The share of Te replaced by Sb at which ReMo3Te8 (Pmm2) attains a chosen lattice parameter b

For ReMo3Te8 (Pmm2), we searched for the share of Te replaced by Sb that brings the lattice parameter b to 14.3192 Å, allowing a deviation of 0.0200 Å, using rVV10 as implemented in the unnamed code. Runs are available at 0, 3.12, 6.25 and 12.5 % and at no other settings.

The first run, at 6.25 %, gives 13.9719 Å.

This is too low. We needed a second point to see which direction helps and chose 0 %, which gives 14.3274 Å.

This is close enough to 14.3192 Å to satisfy the tolerance, and the search stops at this point.